We wanted to find the share of P replaced by N at which the mean nearest-neighbour distance of Al2AsP (P3m1) came to 2.17 Å, within 0.02 Å, and answered this with r2SCAN calculations in VASP. Runs could be carried out only at 0, 33.3, 66.7 and 100 %, so the search was restricted to these settings.

Starting at 33.3 %, we found 2.20 Å. As the first value was too high and its trend unknown, a second run was made at 66.7 %, which gave 2.12 Å. Between 33.3 % and 66.7 % there were no further settings to try. The target, 2.17 Å, lay between their results, and both missed it by more than the tolerance. The closest result was 2.20 Å, from 33.3 %. A linear interpolation reached the target at about 46 %.